We want the biaxial strain in the (001) plane at which the band gap of AlIn5P6 (Pm) reaches 0.944 eV, within 0.007 eV. PBE calculations in SIESTA answer this. Our data set gives results at -2, -1, 0, +1 and +2 % only.

The first run, at 0 %, gives 0.888 eV. The value is too low. One run does not show which way to go, so we try -1 %. It gives 0.930 eV. The direction is right, the step too short. At -2 % the result is 0.947 eV. This lies within the tolerance of the target, so the search ends.